**Minimum direct gap of GaInSe2 (P-3m1) as a function of number of layers**

Here the minimum direct gap of GaInSe2 (P-3m1) should come out at 0.74 eV, within 0.04 eV. The unknown is the number of layers. We search for it with LDA runs in VASP. Structural relaxation was done first, with PBE+D3(BJ), not with the method used for the values here. Only a fixed set of settings is allowed: 1, 2, 3 and 4 layers.

A first calculation at 2 layers gives 0.98 eV. The value is above the target. To find out which way to move, we add a run at 3 layers. This gives 0.75 eV. That is close enough to 0.74 eV. The search stops after two runs.